Which of 8 crystals of space group Cmmm has a density of 12.43 g/cm³, within 0.20 g/cm³? We answer this by calculating one candidate at a time with PBEsol in ABINIT. For every candidate, the mean atomic mass is known beforehand. It is given in the following table.

```
candidate  mean atomic mass (u)
TiNb                         70
TiMo                         72
TiTa                        114
TiSi                         38
Ge                           73
TaW                         182
NbRu                         97
TiW                         116
```

To guide the choice, we rely on a trend seen in earlier results for crystals of space group Cmmm: where the mean atomic mass is higher, the density is mostly higher as well.

The first calculation, for TiMo, gives 7.76 g/cm³. The result is below the target. We therefore choose a candidate with a higher mean atomic mass, namely TiW (116 u), and obtain 12.32 g/cm³. This value matches the target of 12.43 g/cm³, so the crystal is the one sought, and we stop here.